For Bi2Sb2As3Br3 (Cm), a volume per atom of 28.175 Å³ is wanted, within 0.010 Å³. The strain along [010] under uniaxial stress that gives it is found from PBE+D3(BJ) calculations in VASP 6.6.1. Available settings: -3.6, -2.4, -1.2 and 0 %. No other settings can be run.

The search is started at 0 %. The result is 28.239 Å³. The present value is too high. The side to search is set by a known relation: stretching a crystal usually gives it more volume. Accordingly −1.2 % is used. It yields 28.172 Å³.

The result is close enough to 28.175 Å³, and the search is complete. If the runs are interpolated, 28.175 Å³ is reached at about −1.15 %.